The task was to find the strain along [0001] under uniaxial stress that brought the band gap of Si3Ge5 (R3m) to 0.87 eV, within 0.01 eV. Calculations were done with LAK in VASP 6.6.1. The available runs covered 0, +0.75, +1.5 and +2.25 % and no other settings.

At 0 %, the first result was 1.09 eV.

With the first run at one end of the range and its value too high, the remaining settings all lay on one side. We ran +1.5 % next and obtained 0.95 eV.

A linear estimate from the last two runs put the target near +2.36 %, so we ran at +2.25 %, the closest setting available. It gave 0.87 eV.

It was within the tolerance, so the search stopped there.